We want to know at which biaxial strain in the (0001) plane the mean nearest-neighbour distance of HfNbCN (R3m) reaches 2.2436 Å, within 0.0020 Å. We answer this with PBEsol calculations in VASP 6.6.1. Runs are available at 0, +1.5, +3 and +4.5 % and at no other settings.

The first run, at 0 %, gives 2.2275 Å. The value obtained so far is too low. Since stretching a crystal usually moves its atoms apart, the next run uses +3 %, which gives 2.2574 Å. From the last two results, a linear estimate places the target at roughly +1.6 %. The run at +1.5 %, the nearest available setting, yields 2.2422 Å. With this result inside the tolerance, we stop after three runs.